# Formation energy across crystals of space group P2 that contain silicon

The question is which of 13 crystals of space group P2 that contain silicon has a formation energy of −0.4522 eV/atom, within 0.1000 eV/atom. I calculated the formation energy for one candidate at a time, with SevenNet-0 in SevenNet. The mean atomic mass is already known for each candidate. Here it is:

```
candidate    mean atomic mass (u)
ZrSiO4                       30.6
HfSiSn2O8                    47.7
HfSi3O8                      32.6
ZrHfTiMoSi8                  53.2
Zr2TiMoSi8                   45.9
HfTiTa2Si8                   67.7
ZrHfTiSiO8                   39.5
SiGeO4                       27.5
HfSiGeSnO8                   43.8
SiSn2PbO8                    50.1
ZrHfSi2O8                    37.8
WMoSi4                       65.4
SiGeSn2O8                    38.8
```

Among crystals of space group P2 that contain silicon, a higher mean atomic mass mostly goes with a higher formation energy. That is what earlier results show. It guided my choice here. I started with SiSn2PbO8, which gives −1.5918 eV/atom. This falls short. WMoSi4 has a higher mean atomic mass, 65.4 u, so I tried it next. It gives −0.4543 eV/atom. This is the one. The search among the crystals stops here.